This section identifies which of 8 crystals of space group Immm reaches a density of 0.812 g/cm³ to within 0.100 g/cm³. Each candidate is calculated in turn with PBE in VASP 6.6.1.

Below, each candidate is listed with its known mean atomic mass.

| candidate | mean atomic mass (u) |
|---|---|
| Nb2PdSe5 | 85.89 |
| Li2TiO2 | 18.75 |
| VAl3F | 30.18 |
| Li2H3 | 3.38 |
| Mn3B4 | 29.72 |
| MgB2Te4 | 79.47 |
| La | 138.91 |
| ZnS | 48.72 |

Earlier results for crystals of space group Immm link a higher mean atomic mass to a higher density in most cases, and the candidates are chosen accordingly.

The first candidate is MgB2Te4, with a calculated density of 3.868 g/cm³.

This is above the target, so a crystal with a lower mean atomic mass is next: Li2H3, with 3.38 u. It gives 0.794 g/cm³.

This crystal meets the target, and no further candidates are examined.